We look for a crystal with a mean nearest-neighbour distance of 2.6318 Å within 0.0070 Å among 9 crystals of space group Fddd that contain silicon. Each candidate gets its own MACE-MPA-0 calculation in MACE 0.3.16.

The table below lists the known mean atomic mass of each candidate.

```
candidate  mean atomic mass (u)
TiSi2                        35
VSi2                         36
TaSi2                        79
NbSi2                        50
WSi2                         80
HfSi2                        78
MoSi2                        51
ZrSi2                        49
SiO2                         20
```

To choose candidates, we use a trend from earlier results: among crystals of space group Fddd that contain silicon, a higher mean atomic mass mostly comes with a larger mean nearest-neighbour distance.

1. First we compute TiSi2 and find a mean nearest-neighbour distance of 2.5434 Å.
2. Too low, so we turn to a higher mean atomic mass and pick VSi2 (36 u). The result is 2.4665 Å.
3. With VSi2, the value moves the wrong way, which shows that the mean atomic mass is not the only factor. We keep searching. We need a higher mean atomic mass and take ZrSi2, with 49 u. It returns 2.6343 Å.

This meets the target 2.6318 Å, so this crystal is the one we look for. The search ends after three runs.